# Control of Fermi velocity in TiCrCN (P4/mmm) by strain along [100] under uniaxial stress

We determine the strain along [100] under uniaxial stress at which the Fermi velocity of TiCrCN (P4/mmm) reaches 3.26 ×10⁵ m/s to within 0.01 ×10⁵ m/s, using PW91 calculations in FLEUR. The crystal structures had previously been relaxed with LDA. The search is restricted to the discrete settings -3, -2, -1 and 0 %.

Starting at −1 %, we obtain 3.38 ×10⁵ m/s. The value is too high. Since one run alone does not show which way to proceed, a further run is made at −3 %, which yields 3.26 ×10⁵ m/s. As this matches 3.26 ×10⁵ m/s within the tolerance, the procedure is complete after two runs.